# Adjusting the biaxial strain in the (110) plane to reach a set strain normal to the plane in CdCu2SiTe4 (I-42m)

The aim was to find the biaxial strain in the (110) plane for which CdCu2SiTe4 (I-42m) has a strain normal to the plane of -1.8 %, to a tolerance of 0.2 %. Calculations were carried out with r2SCAN in VASP. Runs are available at -2.4, -1.2, +1.2 and +2.4 % and at no other settings.

The search started at +1.2 %, where the value obtained was -0.9 %. The value obtained so far was too high. Since a crystal that is stretched in a plane usually gets thinner across it, the next run used +2.4 %, which gave -1.7 %. The result is within the tolerance, and no further runs were needed. In total the search took two runs.